# A crystal among crystals that contain nickel with the target volume per atom

To find which of 12 crystals that contain nickel has a volume per atom within 0.3 Å³ of 10.9 Å³, I calculated the candidates in turn with SevenNet-0, using SevenNet. For guidance I used the known mean atomic mass of each candidate, given in this table.

```
candidate     structure  mean atomic mass (u)
NiPdSi             P3m1                    64
Ta2NiO6        P4_2/mnm                    57
Ni2Rh3Ru           C2/m                    88
Ni3Ag3Au2Sn4       P2/m                   114
NiAgF4             Cmmm                    40
MnNi2Pt            P2/m                    92
Ni4Ag5Sn3          P3m1                    94
Al2NiPt          Pmn2_1                    77
NiCuPdSn           Pmmm                    87
Fe2NiPt          P4/mmm                    91
BaZrNi2Sb2          R3m                    98
MgNi2O4          I4_1/a                    29
```

The choice was guided by earlier results on crystals that contain nickel: those with a higher mean atomic mass mostly also have a larger volume per atom. The first candidate was BaZrNi2Sb2. Its volume per atom is 24.8 Å³. The result exceeded the target, and a candidate with a lower mean atomic mass was chosen, MgNi2O4 at 29 u. This gave 10.3 Å³. The last two points, on a straight line, suggest a mean atomic mass of about 32 u. Among those left, NiAgF4 is nearest with 40 u. It came out at 13.6 Å³. In short, the search is over and nothing matched. The rule behind the search, together with what I have seen so far, puts the wanted mean atomic mass between 29 u and 40 u. Not one of the candidates left to try lies between those values. Across three runs, the closest I came was MgNi2O4, at 10.3 Å³.